There are 12 crystals with the antifluorite structure to choose from. We want one whose bulk modulus is 73.1 GPa, to within 7.0 GPa. The bulk modulus is calculated for each candidate in turn, with VASP at the r2SCAN level.

Earlier calculations give the mean nearest-neighbour distance of each candidate. The table below lists them.

```
candidate  mean nearest-neighbour distance (Å)
In2Au                                    2.846
Rb2O                                     2.927
Be2C                                     1.874
Al2Ru                                    2.520
Cu2Ge                                    2.436
Cd2C                                     2.531
Mg2C                                     2.345
K2S                                      3.208
Rh2Bi                                    2.669
Mg2Sn                                    2.923
Rh2As                                    2.466
Be2Ge                                    2.321
```

The choice is guided by earlier results for crystals with the antifluorite structure. They show that a larger mean nearest-neighbour distance mostly comes with a lower bulk modulus. The search begins with Mg2C, which gives 100.4 GPa. Since the value is too high, we look for a larger mean nearest-neighbour distance. Al2Ru has 2.520 Å. It gives 136.6 GPa. Al2Ru went the wrong way. The mean nearest-neighbour distance alone does not decide the outcome. Since the value is too high, we look for a larger mean nearest-neighbour distance. In2Au has 2.846 Å. It gives 69.4 GPa. This crystal matches the target within the tolerance. The search is done.